A density of 4.81 g/cm³, within 0.10 g/cm³, is the target for a search among 12 crystals of space group Cmmm that contain oxygen. The calculations use r2SCAN in VASP 6.6.1, one candidate after another.

For each candidate, the mean atomic mass is already available:

| candidate | mean atomic mass (u) |
|---|---|
| Ba3Ti2PbO9 | 57.26 |
| LaTaO4 | 63.98 |
| ZrTiO4 | 33.85 |
| In4TeSeO4 | 72.98 |
| Cu2PbO3 | 63.71 |
| HfGe3O8 | 43.70 |
| LaNbO4 | 49.30 |
| ZrGe3Sn2O9 | 46.03 |
| NbInO4 | 45.29 |
| TaNbO5 | 50.55 |
| La4NiO8 | 57.10 |
| Ta3WO8 | 71.22 |

The search is guided by a trend seen in earlier results for crystals of space group Cmmm that contain oxygen: where the mean atomic mass is higher, the density is mostly higher as well. First comes Ba3Ti2PbO9. Its density is 6.92 g/cm³. This is too high, so the next candidate has a lower mean atomic mass: HfGe3O8, at 43.70 u. It gives 7.17 g/cm³. This goes against the rule of thumb: the value for HfGe3O8 lies further from the target. Other factors besides the mean atomic mass play a part. Since the value lies above the target, ZrTiO4 is chosen next for its lower mean atomic mass of 33.85 u. It yields 4.82 g/cm³. Its result meets the target of 4.81 g/cm³ within the tolerance, and the search among the crystals ends.